Our target is a volume per atom of 23.502 Å³ for AlIn5P6 (P-4m2), with a tolerance of 0.090 Å³. The quantity to vary is the pressure. Calculations are done with PBEsol in VASP. Only the settings 0, 1.5, 3 and 6 GPa are available for the calculations.

At 0 GPa, the calculation gives 24.486 Å³. The value so far is too high. We know that pressure lowers the volume per atom. This tells us which side to search. The next setting is 3 GPa, and it gives 23.541 Å³. The result agrees with the target 23.502 Å³ within the tolerance. We stop after two runs.